The aim is to find the pressure at which NbBr2Cl2 (Cm) has a density of 3.93 g/cm³, within 0.04 g/cm³. Each run is a PET-OMat-S+D3(BJ) calculation in UPET 0.3.1. Only 0, 1.5, 3 and 6 GPa are possible as settings for the runs.

The first run, at 1.5 GPa, gives 4.29 g/cm³. The current result is too high, and pressure raises the density. The search therefore continues with 0 GPa, which gives 3.95 g/cm³. This is within the tolerance. The search is complete.